To find a crystal with a minimum direct gap of 0.25 eV, within 0.04 eV, among 12 films that contain tin, we calculate the minimum direct gap of the candidates one by one, with PBEsol in VASP.

Earlier calculations give the mean nearest-neighbour distance of each candidate, as listed below.

```
candidate,crystal structure,film,mean nearest-neighbour distance (Å)
LiInSn(110),half-Heusler,4.7 Å,2.88
Sn2PbO3(010),P2_1/m,7.9 Å,2.16
SnS2(110),I-42d,8.1 Å,2.34
SrSnS3(010),Pnma,7.7 Å,2.51
CdSnP2(11-20),P3m1,8.3 Å,2.48
ZnSnBi2(11-20),R3m,4.6 Å,2.75
SiGeSn2O8(010),Cmm2,9.6 Å,1.84
Cs2SnI6(111),Fm-3m,13.3 Å,3.11
TiSnO4(100),I-4m2,5.8 Å,1.92
Sn2PbTe2Se(11-20),P3m1,8.8 Å,2.89
SnPbTeSe(11-20),R3m,4.4 Å,2.81
SnPbTe2(11-20),R-3m,9.0 Å,2.98
```

Earlier results for films that contain tin show that those with a larger mean nearest-neighbour distance mostly have a smaller minimum direct gap, and this guides the choice.

For SnS2(110), the first candidate, the minimum direct gap is 1.63 eV. We are above the target, so we move to a larger mean nearest-neighbour distance and take Cs2SnI6(111) (3.11 Å). The result is 0.25 eV. That matches the target of 0.25 eV, so this crystal is the one sought.